Tuning the volume per atom of HfSnO4 (P4/mmm) through the pressure

The goal is to find the pressure at which the volume per atom of HfSnO4 (P4/mmm) comes to 10.35 Å³, give or take 0.02 Å³. The tool for this is r2SCAN, run in VASP. The calculations could be run only at 0, 4, 8 and 12 GPa.

The search begins at 8 GPa, which gives 10.48 Å³. So far the value is too high. Physics tells us that pressure lowers the volume per atom. That points the search toward 12 GPa. The run there gives 10.34 Å³. This meets the target closely enough, and the search ends.